Tuning of the isotopically pure lattice thermal conductivity at 300 K of BaF2 (fluorite) by pressure

Sought is the pressure at which BaF2 (fluorite) has an isotopically pure lattice thermal conductivity at 300 K of 12 W/(m K), within 1 W/(m K). Calculations with PBEsol in GPAW are used. Calculations can be carried out only at 0, 2.5, 5, 7.5 and 10 GPa.

Starting at 0 GPa, the result is 7 W/(m K). A result below the target was obtained at the very first setting, which lay at one end of the range. Only one direction was therefore left open, and 2.5 GPa was run next, giving 12 W/(m K). With this, 12 W/(m K) is matched within the tolerance after two runs, and the search is closed.